A target band gap of 7.06 eV, with a tolerance of 0.01 eV, is set for MgO (rock salt). The required strain along [001] under uniaxial stress is located by calculations with PBE0 in VASP 6.6.1. The geometries used here were obtained from an earlier relaxation with PBEsol. No settings other than -1, 0, +1 and +2 % can be used for runs.

A value of 7.15 eV results from the initial run at 0 %. This is too high, and one run does not show which way to go, so a second run is made at +1 %. It gives 7.06 eV. This is within the tolerance, and the search ends after two runs.